## Screening films that contain gallium for a specified electron affinity

This record addresses the following question: which of 8 films that contain gallium has an electron affinity of 3.714 eV, within 0.020 eV? The electron affinity is calculated for one candidate at a time with BLYP in SIESTA 5.4.2. All calculations start from structures previously relaxed with PBEsol. For reference, the band gaps of the candidates, taken from earlier calculations, are as follows.

<table>
<tr><th>candidate</th><th>crystal structure</th><th>film</th><th>band gap (eV)</th></tr>
<tr><td>Ga2O3(0001)</td><td>R-3c</td><td>4.5 Å</td><td>2.4</td></tr>
<tr><td>GaAlAs2(11-20)</td><td>R3m</td><td>16.0 Å</td><td>1.1</td></tr>
<tr><td>NbGaO4(100)</td><td>I-4m2</td><td>3.8 Å</td><td>3.9</td></tr>
<tr><td>Ga3SbAs2(010)</td><td>Cc</td><td>10.7 Å</td><td>0.8</td></tr>
<tr><td>Ga3SbAsP(11-20)</td><td>P3m1</td><td>6.1 Å</td><td>0.3</td></tr>
<tr><td>GaInAs2(11-20)</td><td>P3m1</td><td>10.3 Å</td><td>1.0</td></tr>
<tr><td>GaCuO2(100)</td><td>Pna2_1</td><td>5.3 Å</td><td>0.5</td></tr>
<tr><td>AlGaO3(0001)</td><td>R-3</td><td>17.7 Å</td><td>3.9</td></tr>
</table>

For films that contain gallium, earlier results indicate that band gap and electron affinity mostly move in opposite directions. Candidates with a larger band gap are therefore expected to have a smaller electron affinity.

Ga2O3(0001) is taken first. Its electron affinity comes out as 3.591 eV. Too low, so the search moves to a smaller band gap. GaInAs2(11-20), with 1.0 eV, gives 3.706 eV. This value lies within the tolerance, which identifies the crystal sought. The search stops after two runs.